This workflow looks for the share of Cu replaced by Ag that brings the lattice parameter a of CuSn (NiAs type) to 4.201 Å, with a tolerance of 0.010 Å. The calculations use PBEsol in the unnamed code. The set of settings for which runs can be carried out is fixed to 0, 33.3, 66.7, 83.3 and 100 %.

At 100 %, the first calculation gives 4.328 Å. Because the first run was made at an extreme setting and came out too high, every remaining choice lies on one side of it. The workflow therefore moves to 66.7 %, and this run returns 4.277 Å. The last step went the right way but not far enough, so the next run is at 0 %, further on. It gives 4.117 Å. A straight line through the last two runs reaches the target at about 35 %. The nearest available setting is 33.3 %, which gives 4.206 Å. The search is complete after four runs, because this value is within the tolerance.